**Finding the share of Y replaced by Lu at which YPtSb (half-Heusler) reaches a target volume per atom**

To find the share of Y replaced by Lu that gives YPtSb (half-Heusler) a volume per atom of 22.38 Å³ (within 0.04 Å³), I ran a series of PBEsol calculations in GPAW 26.7.0. Only the following settings can be run: 0, 25, 50, 75 and 100 %.

Starting at 25 %, the calculation gives 22.93 Å³.

The value is above the target. With only one point the direction is unknown, so I tried 50 % next, which gives 22.74 Å³.

Fitting a straight line to the last two runs gives roughly 97 %. Taking the nearest available setting, 100 %, the result is 22.37 Å³.

That falls within the tolerance around the target, which ends the search.

Below is a summary of the runs discussed so far, listed in the order they were done.

```
share replaced (%)  volume per atom (Å³)
25                                 22.93
50                                 22.74
100                                22.37
```